## Mean nearest-neighbour distance of Ba2RuO4 (I4/mmm) as a function of biaxial strain in the (110) plane

Problem: at which biaxial strain in the (110) plane does the mean nearest-neighbour distance of Ba2RuO4 (I4/mmm) reach 2.238 Å, within 0.005 Å? Calculations with MACE-MPA-0 in MACE answer this. Admissible settings: -1.5, 0, +1.5 and +3 %. No intermediate values can be computed.

First run: +3 %, result 2.278 Å.
The last result is too high, and stretching a crystal usually moves its atoms apart. Accordingly, +1.5 % is tried next. It yields 2.273 Å.
Not yet far enough. Continuing to -1.5 % yields 2.223 Å.
Fitting a straight line to the last two runs gives roughly -0.6 %. The closest setting is 0 %, where the value is 2.247 Å.
Between -1.5 % and 0 % there is no further setting, and the target 2.238 Å falls between their results. Neither is within the tolerance. The best available setting is 0 %, which gives 2.247 Å. Interpolating linearly gives an estimate of about -0.6 %.